Finding a crystal with a wanted transverse speed of sound among crystals of four elements

Among 14 crystals of four elements, one with a transverse speed of sound of 1.1 km/s, within 0.1 km/s, is sought. Candidates are calculated one at a time with PET-MAD-S 1.6 in UPET 0.3.1. Each candidate comes with a known mean atomic mass:

```
candidate   structure  mean atomic mass (u)
Hf2Nb3CN4          Cm                  70.4
VWSiC            Pmm2                  68.7
Ba2TaInO6      P4/mmm                  66.6
Ba2InSbO6      P4/mmm                  60.7
NbVSiC            R3m                  46.0
Hf3TiMo2N6      P-62m                  71.6
Al3GaIn2N6       P3m1                  38.7
GaIn4As3P2       Imm2                  81.6
CaCuAuSn2        P2/m                 107.6
CsRbPtI6        F-43m                 130.5
NbMo3C2N2        P3m1                  54.1
AlGaIn2Sb4      I-42m                 101.7
LiAl2AgTe4        I-4                  84.9
TaNb3As2P2         Cm                  83.9
```

Earlier results for crystals of four elements show that those with a higher mean atomic mass mostly have a lower transverse speed of sound, and this guides the choice.

The first calculation, for GaIn4As3P2, gives 2.4 km/s. That is too high, so a crystal with a higher mean atomic mass comes next: CaCuAuSn2, with 107.6 u. It gives 1.6 km/s. The last two results, joined by a straight line, suggest a mean atomic mass of about 123.8 u. Among the remaining crystals, CsRbPtI6 at 130.5 u is closest. It gives 1.1 km/s. Its result matches the target of 1.1 km/s within the tolerance, and the search stops after three runs.